# Density of CsAuTe (Pmma) as a function of biaxial strain in the (001) plane

Calculations with PET-OMat-S+D3(BJ) in UPET are used to find the biaxial strain in the (001) plane at which the density of CsAuTe (Pmma) comes to 6.655 g/cm³, allowing a deviation of 0.010 g/cm³. Calculations can be performed only at the following settings: -3.6, -2.4, -1.2 and 0 %.

Starting at 0 %, one obtains 6.463 g/cm³.

At this stage the result is too low. It is known that stretching a crystal usually lowers its density, and the search therefore moves to -2.4 %, where the value is 6.585 g/cm³.

A linear estimate from the last two results places the target near -3.8 %. The run is therefore made at -3.6 %, the closest setting available, and yields 6.658 g/cm³.

The result is thus close enough to the target, and the search is complete after three runs.

For reference, every run is collected below in the order of execution.

| strain (%) | density (g/cm³) |
|---|---|
| 0 | 6.463 |
| -2.4 | 6.585 |
| -3.6 | 6.658 |